Finding the biaxial strain in the (0001) plane at which PtSeS (P3m1) reaches a wanted mean nearest-neighbour distance

I search for the biaxial strain in the (0001) plane at which the mean nearest-neighbour distance of PtSeS (P3m1) comes to 2.472 Å, accepting a deviation of 0.002 Å. Each run is an r2SCAN+D3(BJ) calculation in GPAW. Runs are only possible at -1.5, 0, +1.5 and +3 %.

A first run at 0 % yields 2.446 Å. The result is too low. I know that stretching a crystal usually moves its atoms apart, so the next setting is +3 %. It gives 2.473 Å. With this I have met the target of 2.472 Å after two runs.